## How a crystal with a target maximum zone-centre phonon frequency without LO shift is picked out from crystals of four elements

Here it is shown how one of 9 crystals of four elements can be found with a maximum zone-centre phonon frequency without LO shift within 10 cm⁻¹ of 685 cm⁻¹. Each calculation is made with PET-OMat-S in UPET 0.3.1 and covers a single candidate. Before the search is started, the known values of volume per atom for the candidates are listed, taken from earlier calculations.

```
candidate,structure,volume per atom (Å³)
Sc2FeBiO6,R3,12.5
VCo6Si3Ge3,P6mm,12.3
LiIn2AgTe4,I-4,34.6
KMnP2S7,C2,24.9
La2AlBiO6,I4/m,13.9
Ta2AlCo8Ir,Cm,12.2
LaLuAl2O6,I-42m,10.6
ZrHf2CrC4,C2/m,11.7
Zr2HfCN2,P-3m1,12.3
```

From earlier results it is known that, for crystals of four elements, the maximum zone-centre phonon frequency without LO shift is mostly lower when the volume per atom is larger. This rule, which is limited to crystals of four elements, is followed here. The calculation is first made for Ta2AlCo8Ir, giving 347 cm⁻¹. This result is too low, so a crystal with a smaller volume per atom is chosen next: LaLuAl2O6, whose volume per atom is 10.6 Å³. It gives 743 cm⁻¹. From the last two results, a straight line suggests a volume per atom of about 10.8 Å³. The candidate closest to this is ZrHf2CrC4, with 11.7 Å³, and a value of 694 cm⁻¹ is found. This result lies within the tolerance, and the search among the crystals is stopped here after three runs.